At which strain along [100] under uniaxial stress does the volume per atom of AlGa2SbAs2 (Imm2) come to 25.02 Å³, within 0.02 Å³? Calculations with PBEsol, run in GPAW 26.7.0, are used to settle this. The available settings are 0, +0.75, +1.5 and +2.25 %, and runs at any other setting are not possible.

A first calculation at +0.75 % yields 24.97 Å³. The latest result is too low. The next setting is taken from the side indicated by the fact that stretching a crystal usually gives it more volume, so the search proceeds to +1.5 %, where the value is 25.06 Å³. No available setting meets the tolerance. The target of 25.02 Å³ lies between the results of the neighbouring settings +0.75 % and +1.5 %, but both miss it by too much. Of the two, +1.5 % comes closest with 25.06 Å³, and linear interpolation places the target at roughly +1.17 %.